Out of 13 films with (001) faces that contain tin, the aim was to find one with a surface energy of 0.613 J/m², allowing 0.030 J/m². Candidates were calculated one after another with MACE-MPA-0 in MACE.

The table below lists the mean nearest-neighbour distance of each candidate, taken from earlier calculations.

| candidate | crystal structure | film | mean nearest-neighbour distance (Å) |
|---|---|---|---|
| SnSO(001) | P2_13 | 5.7 Å | 2.18 |
| ZnSn2O5(001) | Cmcm | 15.6 Å | 2.02 |
| Ni2CuSn(001) | Cmcm | 4.3 Å | 2.53 |
| RhSn(001) | P2_13 | 10.2 Å | 2.68 |
| Ni3Sn4(001) | C2/m | 10.0 Å | 2.58 |
| SnSe(001) | rock salt | 6.0 Å | 2.72 |
| NiCu2Sn(001) | Cmcm | 6.5 Å | 2.61 |
| CuAuSn2(001) | Pnnm | 6.5 Å | 2.71 |
| Cd2Ni3Sn2(001) | C2/m | 4.9 Å | 2.59 |
| Sn(001) | I4_1/amd | 12.1 Å | 3.09 |
| SnBi(001) | Cmce | 6.5 Å | 3.07 |
| CdSnO3(001) | Pnma | 8.2 Å | 2.11 |
| AuSn4(001) | Ccce | 6.4 Å | 2.77 |

Among films with (001) faces that contain tin, earlier results showed that the surface energy was mostly lower where the mean nearest-neighbour distance was larger. The search followed this trend.

We began with Ni2CuSn(001) and obtained 1.087 J/m². Being too high, the result led to the choice of AuSn4(001), a crystal with a larger mean nearest-neighbour distance of 2.77 Å, which yielded 0.374 J/m². Treating the last two results as lying on a straight line suggested a mean nearest-neighbour distance of about 2.69 Å, so RhSn(001), with 2.68 Å, was calculated next, yielding 0.916 J/m². According to a straight line through the two latest points, the target corresponded to a mean nearest-neighbour distance near 2.73 Å. We chose SnSe(001), whose mean nearest-neighbour distance of 2.72 Å came closest, and obtained 0.071 J/m². Since the value was below the target, the search moved to a smaller mean nearest-neighbour distance with CuAuSn2(001), at 2.71 Å, which gave 0.628 J/m². This crystal fell within the tolerance, so the search was complete after five runs.